At which strain along [100] under uniaxial stress does the density of Al3Ga3Sb2As3P (Cm) come to 4.514 g/cm³, within 0.007 g/cm³? We settle this by calculations with PBEsol in VASP. Calculations are available only at the following settings: -3, -1.5, 0, +1.5 and +3 %.

Starting at +1.5 %, the result is 4.483 g/cm³.

The value so far is too low. Since stretching a crystal usually lowers its density, the next setting to try is 0 %, which gives 4.517 g/cm³. Since this agrees with 4.514 g/cm³ within the tolerance, the search is complete after two runs.